# A search among crystals of space group R3m that contain nitrogen for a given transverse speed of sound

We look among 12 crystals of space group R3m that contain nitrogen for one with a transverse speed of sound of 1.93 km/s, within 0.10 km/s. The transverse speed of sound is calculated for one candidate at a time, with MACE-MPA-0 in MACE.

The table lists the volume per atom of each candidate, taken from earlier calculations.

| candidate | volume per atom (Å³) |
|---|---|
| TiAlCN | 9.55 |
| Hf2V2N3 | 11.31 |
| HfTi2Nb2N5 | 10.55 |
| ZrHf2Cr2N5 | 10.60 |
| InBAsN | 15.44 |
| ZrHf4C4N | 12.48 |
| In5AsP3N | 24.91 |
| In4SbP2N | 25.76 |
| Hf2NbCr2N5 | 10.38 |
| Sc3AlGaN5 | 10.52 |
| Al2Ga3As2N3 | 15.39 |
| HfWCN | 11.05 |

In earlier results for crystals of space group R3m that contain nitrogen, a lower transverse speed of sound mostly comes with a larger volume per atom. Candidates are chosen with this in mind.

First, TiAlCN: the transverse speed of sound is 5.07 km/s. This is too high, so a crystal with a larger volume per atom is next: In4SbP2N, with 25.76 Å³. It gives 1.91 km/s. This crystal matches the target of 1.93 km/s. No further candidates are needed.